Selecting from crystals that contain gold by longitudinal speed of sound

Calculations with AM05 in SIESTA, done for one candidate at a time, are used to find which of 12 crystals that contain gold has a longitudinal speed of sound of 1.8 km/s, within 0.1 km/s. The table below lists the mean nearest-neighbour distance of each candidate, taken from earlier calculations.

```
candidate	mean nearest-neighbour distance (Å)
AuPt3 (Cu3Au type)	2.7970
YAu (CsCl type)	3.0598
Cs3KAu4 (Im-3m)	3.6007
Co3Au (Cu3Au type)	2.5729
CsK3Au4 (Im-3m)	3.4508
Fe3Au (Cu3Au type)	2.6233
Ni3Au (Cu3Au type)	2.5685
AgAu3O2 (R-3m)	2.0849
Al5AuS8 (F-43m)	2.3543
CsAu (CsCl type)	3.6357
Ag3Au (Cu3Au type)	2.8830
LuAu (CsCl type)	3.0115
```

For crystals that contain gold, earlier results point to a trend: a larger mean nearest-neighbour distance mostly comes with a lower longitudinal speed of sound. The choice of candidates follows it.

First comes Ni3Au, whose longitudinal speed of sound comes out as 4.9 km/s. This is too high, so a crystal with a larger mean nearest-neighbour distance comes next: CsAu, whose mean nearest-neighbour distance is 3.6357 Å. It gives 1.9 km/s. That is close enough to 1.8 km/s, so the search stops after two runs.